### Picking a crystal with a set ionisation energy from films that contain cadmium

Calculations with LDA, run in VASP 6.6.1, are made one candidate at a time to find which of 15 films that contain cadmium reaches an ionisation energy of 5.66 eV, within 0.04 eV.

For each candidate, the mean nearest-neighbour distance is already available from earlier calculations.

| candidate | crystal structure | film | mean nearest-neighbour distance (Å) |
|---|---|---|---|
| CdHgAsI(11-20) | R3m | 6.7 Å | 2.602 |
| ZnCdHgS3(010) | Imm2 | 4.0 Å | 2.331 |
| Zn4CdSe5(100) | I-4m2 | 8.0 Å | 2.397 |
| CdHgTeS(11-20) | P3m1 | 6.5 Å | 2.531 |
| Zn3Cd2Se2S3(11-20) | R3m | 7.9 Å | 2.348 |
| CdHgTeSe(11-20) | P3m1 | 4.4 Å | 2.588 |
| CdPbTeSe(11-20) | R3m | 6.4 Å | 2.719 |
| ZnCdSb3I(010) | Cc | 10.0 Å | 2.700 |
| MgCd3O4(110) | – | 14 Å, Mg at the surface | 2.071 |
| Cd2TeS(11-20) | P3m1 | 6.5 Å | 2.529 |
| HgCdTe2(11-20) | P3m1 | 6.8 Å | 2.741 |
| CdTe(110) | zinc blende | 13.6 Å | 2.751 |
| CdSb(100) | Pbca | 12.8 Å | 2.761 |
| Zn2CdTe3(11-20) | P3m1 | 8.7 Å | 2.598 |
| ZnCd2Hg3Te6(010) | Cm | 6.7 Å | 2.689 |

Among films that contain cadmium, a larger mean nearest-neighbour distance mostly goes with a lower ionisation energy, according to earlier results. The search uses this to choose the next candidate.

The first candidate is CdPbTeSe(11-20), and its ionisation energy comes out as 5.13 eV. The value falls short of the target, so the next choice is Zn4CdSe5(100), whose mean nearest-neighbour distance is smaller at 2.397 Å. Its result is 5.76 eV. A linear estimate from the last two results places the target near a mean nearest-neighbour distance of 2.448 Å. The closest remaining candidate is Cd2TeS(11-20) (2.529 Å), which yields 5.82 eV. The result for Cd2TeS(11-20) moved away from the target, against the rule of thumb, so the mean nearest-neighbour distance does not account for everything. The search goes on. Since the value is too high, we turn to CdHgAsI(11-20), with a larger mean nearest-neighbour distance of 2.602 Å. The result is 5.47 eV. A linear estimate based on the last two results points to a mean nearest-neighbour distance of about 2.562 Å, and CdHgTeSe(11-20), the nearest remaining candidate at 2.588 Å, yields 5.66 eV. This is the crystal that was sought, and no further candidates need to be checked.